The question is which pressure brings the lattice parameter c of Hf2N (rutile) to 3.243 Å, within 0.003 Å. Runs with MACE-MPA-0 in MACE are used to find it. Only the settings 0, 4, 8 and 16 GPa are accessible in the calculations.

At 4 GPa, the result is 3.230 Å. The last result was too low. The correction follows from the fact that pressure usually shortens the lattice parameters. The next run was made at 0 GPa. This gave 3.245 Å. This value is within the tolerance. The search ends after two runs.